Target: a c-axis product of resistivity and mean free path of 6.243 ×10⁻¹⁶ Ω m², within 0.800 ×10⁻¹⁶ Ω m², among 8 crystals of space group P4mm that contain iridium. Method: r2SCAN in the unnamed plane-wave code, one candidate per run. The following values of Fermi velocity come from earlier calculations on the candidates.

```
candidate,mean Fermi velocity (×10⁵ m/s)
TiCuIrW,2.7
PtRhIr2,5.1
AlCuIrRu,2.9
VIrRuGe,4.0
TiIrRuGe,2.9
TaAlCoIr,4.9
IrRuSiGe,5.6
TiIrRuW,3.0
```

For crystals of space group P4mm that contain iridium, earlier results suggest that the Fermi velocity and the c-axis product of resistivity and mean free path mostly move in opposite directions. Candidates with a higher Fermi velocity are therefore expected to have a smaller c-axis product of resistivity and mean free path.

The first candidate is TiCuIrW, with a c-axis product of resistivity and mean free path of 20.760 ×10⁻¹⁶ Ω m². Since the value is too high, the next crystal should have a higher Fermi velocity. The choice is VIrRuGe, at 4.0 ×10⁵ m/s, and it yields 8.328 ×10⁻¹⁶ Ω m². Because the last result exceeds the target, PtRhIr2 is taken next for its higher Fermi velocity of 5.1 ×10⁵ m/s. Its result is 6.688 ×10⁻¹⁶ Ω m². The result matches the target of 6.243 ×10⁻¹⁶ Ω m² within the tolerance, and this crystal is the one sought. The search ends after three runs.